We have 17 crystals of space group P3m1 and want one with a maximum zone-centre phonon frequency without LO shift of 153.87 cm⁻¹, give or take 20.00 cm⁻¹. Each candidate gets its own SevenNet-0 calculation in SevenNet.

From earlier calculations, the mean nearest-neighbour distance of each candidate is known. The values are as follows.

| candidate | mean nearest-neighbour distance (Å) |
|---|---|
| Zr2Cr2SiC3 | 2.2060 |
| GaCo3Cu4 | 2.5018 |
| TiCoNiSi6 | 2.3260 |
| MgZnGeO3 | 2.0191 |
| MgZn2SeS2 | 2.4040 |
| AlBiAsP | 2.5487 |
| In2Au3Pd3Sn | 2.7483 |
| GaInCuAgO4 | 2.0149 |
| AlGa2SbN2 | 2.1229 |
| Al2GaSb2As | 2.5720 |
| Ni2SeS | 2.1879 |
| In2NiAuPd2 | 2.7115 |
| ScAl4GaN6 | 1.9271 |
| Al2CuPt | 2.5023 |
| SrMg2CO | 2.3358 |
| EuZn2AsP | 2.6074 |
| ZnHg2S3 | 2.4729 |

Earlier results for crystals of space group P3m1 show that those with a larger mean nearest-neighbour distance mostly have a lower maximum zone-centre phonon frequency without LO shift. This trend guides the choice of candidates.

1. First up is ScAl4GaN6, yielding 795.09 cm⁻¹.
2. Too high. We turn to In2NiAuPd2, whose mean nearest-neighbour distance is larger at 2.7115 Å, and obtain 154.06 cm⁻¹.

This crystal fits the target, and the search finishes after two runs.